For NaInTe2 (I4/mcm), runs with r2SCAN in the unnamed plane-wave code were used to locate the pressure that gives a band gap of 0.948 eV ± 0.008 eV. Calculations are available only at the following settings: 0, 0.5, 1 and 2 GPa.

At 0 GPa, the initial calculation yields 1.016 eV. The search began at the end of the range of settings. That result exceeded the target, which leaves settings in only one direction. Accordingly, 1 GPa followed, with a result of 0.964 eV.

Continuing in the same direction, the calculation at 2 GPa gives 0.925 eV. The closest result, 0.964 eV, was obtained with 1 GPa, but it is not within the tolerance. Neither is the result of the neighbouring setting. The two settings, 1 GPa and 2 GPa, give values on either side of 0.948 eV, and a linear estimate places the target at approximately 1.41 GPa.